# Adjustment of thickness of a film with (100) faces to set the electron affinity of GeO2 (rutile)

The electron affinity of GeO2 (rutile) was to be brought to 5.89 eV, within 0.01 eV, by choice of the thickness of a film with (100) faces. The runs used RPBE in VASP. Before these calculations, the structures had been relaxed with LDA. No runs were possible between or beyond the listed settings, which were 4.4, 6.6, 8.8 and 11 Å.

The first run, at 4.4 Å, gave 5.64 eV.

With the first run already at the end of the available settings and its result too low, only one side was left to search. The run at 6.6 Å followed and gave 5.75 eV.

This moved toward the target without reaching it, so the search went further, to 11 Å, which gave 5.89 eV.

The result fell within the tolerance, and no further runs were needed.